With r2SCAN in the unnamed code, 13 films with (010) faces that contain selenium are calculated one at a time until an electron affinity within 0.05 eV of 3.28 eV is found.

For each candidate, the band gap is already available from previous calculations, as follows.

```
candidate           crystal structure                    film  band gap (eV)
Sc2GeTe3Se(010)                  Imm2                   8.7 Å           0.44
AgSbSe(010)                      Pnma                   6.4 Å           0.98
Mg6Se5S(010)                     C2/m                  17.2 Å           1.75
Ga2HgSe2(010)                       –  9 Å, Se at the surface           1.09
Ga10Hg5Te4Se6(010)                  –  9 Å, Te at the surface           0.79
MgSn2Pb2Se5(010)                 Imm2                  12.0 Å           0.97
Ag2SiSe3(010)                  Cmc2_1                  10.8 Å           1.44
Ag2SnTe2Se(010)                Cmc2_1                  20.1 Å           0.44
Mg2CdSeS2(010)                 Cmc2_1                   7.1 Å           3.05
FeAsSe(010)                    P2_1/c                   5.8 Å           0.28
BaSe2(010)                       C2/c                   9.6 Å           1.19
TlAgSe(010)                      Pnma                   6.9 Å           1.15
Li3AlGa2Se3S3(010)                 Cm                  11.0 Å           2.54
```

For films with (010) faces that contain selenium, previous results show that the electron affinity is mostly smaller where the band gap is larger. The next candidate is chosen with this in mind.

The first candidate is MgSn2Pb2Se5(010), and its electron affinity comes out at 3.41 eV.

Above target. Next: BaSe2(010), larger band gap (1.19 eV). Result: 3.27 eV.

This is the crystal that was sought, and the search ends.